Selection of a crystal with a target bulk modulus from crystals with the Heusler structure that contain iron

Among 12 crystals with the Heusler structure that contain iron, the one with a bulk modulus of 257.86 GPa, within 3.00 GPa, is sought. The bulk modulus is calculated with SevenNet-l3i5 in SevenNet for one candidate at a time.

Values of formation energy from earlier calculations are given for each candidate in the following table.

<table>
<tr><th>candidate</th><th>formation energy (eV/atom)</th></tr>
<tr><td>FeRu2Bi</td><td>0.337</td></tr>
<tr><td>TiTaFe2</td><td>-0.344</td></tr>
<tr><td>Fe2CoNi</td><td>-0.066</td></tr>
<tr><td>TaAlFe2</td><td>-0.493</td></tr>
<tr><td>Mn2FeSi</td><td>-0.294</td></tr>
<tr><td>FeRu2Pb</td><td>0.371</td></tr>
<tr><td>TlFeCo2</td><td>0.325</td></tr>
<tr><td>ScTaFe2</td><td>-0.249</td></tr>
<tr><td>CrAlFe2</td><td>-0.239</td></tr>
<tr><td>MnAlFe2</td><td>-0.236</td></tr>
<tr><td>TaFe2W</td><td>-0.161</td></tr>
<tr><td>FeRu2Sn</td><td>0.030</td></tr>
</table>

Earlier results for crystals with the Heusler structure that contain iron show that those with a higher formation energy mostly have a lower bulk modulus. This is used to guide the choice of candidates. A first calculation is made for TlFeCo2, yielding 114.00 GPa. A lower formation energy is sought in the next candidate because the last result lies below the target. This leads to TaAlFe2, with -0.493 eV/atom, which gives 259.02 GPa. The search ends here, since this crystal reaches the target of 257.86 GPa within the tolerance after two runs.